**Finding the share of Ta replaced by Ag that gives Ta (bcc) a chosen density of states near the Fermi level**

Using SCAN in VASP 6.6.1, we search for the share of Ta replaced by Ag at which the density of states near the Fermi level of Ta (bcc) equals 0.31 states/eV per atom, give or take 0.05 states/eV per atom. Calculations are available only at 0, 12.5, 75 and 100 %, so the answer has to be one of these settings.

We begin at 0 % and obtain 1.31 states/eV per atom.
Starting from the end of the range gave a value that was too high. That leaves settings on one side only. With 12.5 % the result is 0.96 states/eV per atom.
We are closer but not there yet. Going further, to 75 %, yields 0.53 states/eV per atom.
The step helped but was too small, so we continue to 100 % and find 0.29 states/eV per atom.
With 0.29 states/eV per atom at 100 %, the target of 0.31 states/eV per atom is met, after four runs.
For the record, interpolating between the runs gives about 97.9 % as the setting for exactly 0.31 states/eV per atom.

The runs described above are listed below in the order in which they were carried out.

| share replaced (%) | DOS within 0.4 eV of the Fermi level (states/eV per atom) |
|---|---|
| 0 | 1.31 |
| 12.5 | 0.96 |
| 75 | 0.53 |
| 100 | 0.29 |